The volume per atom of GaAs (zinc blende) was calculated with UPET at the PET-OMat-S level for several values of the share of As replaced by N, until a value of 14.04 Å³ was reached within 0.60 Å³. The search is limited to the values 0, 25, 50, 75 and 100 %, at which calculations can be performed.

The first calculation, performed at 100 %, yielded 11.76 Å³. The first run was performed at an end of the range of settings and fell short of the target. The remaining candidates therefore lay on one side only, and the calculation was repeated with 75 %, giving 14.37 Å³. The target of 14.04 Å³ is thus met within the tolerance, and the search was concluded after two runs. Interpolation between the runs places a value of exactly 14.04 Å³ at about 78.2 %.